# A target formation energy among crystals that contain bismuth

Among 15 crystals that contain bismuth, the aim is to find one with a formation energy of -1.6600 eV/atom, within 0.0600 eV/atom. The formation energy is calculated with PBEsol in Quantum ESPRESSO, one candidate at a time. The table below lists the volume per atom for each candidate. These values come from earlier calculations.

| candidate | volume per atom (Å³) |
|---|---|
| Ca12Bi2Sb3PO3 (Fmm2) | 24.5 |
| ScBiO3 (P4mm) | 14.2 |
| ScBiO3 (R3c) | 13.4 |
| AlB2BiO6 (C2) | 14.1 |
| Ga2InBiO6 (R3) | 11.5 |
| Ba3BiN (Pm-3m) | 33.2 |
| BaBiO3 (Fm-3m) | 16.6 |
| V2GaBiO8 (P-1) | 11.5 |
| Sc4BiSb3 (Pm-3m) | 24.9 |
| BiPO4 (Cmcm) | 13.3 |
| BaBiS2Br (I4mm) | 31.4 |
| In5BiSb4 (R3m) | 35.3 |
| Sr6BiSbN2 (Fm-3m) | 27.3 |
| Al2BBiO6 (C2) | 11.9 |
| ScSn2BiO6 (P4/mmm) | 14.0 |

Earlier work on crystals that contain bismuth links the volume per atom to the formation energy. Where the volume per atom is larger, the formation energy is mostly higher as well. This guides the selection.

AlB2BiO6 is calculated first. The result is -2.3172 eV/atom. This result is too low. A crystal with a larger volume per atom is taken next. This is Ca12Bi2Sb3PO3, with a volume per atom of 24.5 Å³, and it gives -1.6513 eV/atom. It meets the target of -1.6600 eV/atom within the tolerance. The search ends after two runs.